A search for a given band gap among crystals that contain indium

We search 9 crystals that contain indium for a band gap of 2.0 eV, within 0.1 eV, using HSE06@PBE calculations in GPAW 26.7.0, one candidate after another. Structures were not relaxed with the method used here but earlier, with PBE+D3(BJ). Each candidate's mean atomic mass is given below. It does not need to be calculated:

\begin{tabular}{lr}
\hline
candidate & mean atomic mass (u) \\
\hline
Al2GaInSe6 (Cm) & 71.23 \\
Ga2In2TeSe3 (Cm) & 91.70 \\
In2Te5 (Cmc2\_1) & 123.95 \\
In2PBr (R3m) & 85.13 \\
Al4In4Te2Se3S3 (P3m1) & 72.22 \\
InSbTeSe2 (R3m) & 104.42 \\
AlInO3 (R3m) & 37.96 \\
In2NCl (Pmn2\_1) & 69.77 \\
In2TeSe (Cm) & 109.05 \\
\hline
\end{tabular}

In earlier results for crystals that contain indium, crystals with a higher mean atomic mass mostly show a smaller band gap. That is the rule used here to select candidates.

First, Al4In4Te2Se3S3 is calculated, giving 0.7 eV. With the value below the target, AlInO3 is chosen for its lower mean atomic mass of 37.96 u. It yields 2.0 eV. The search among the candidates therefore ends with this crystal, whose result lies within the tolerance.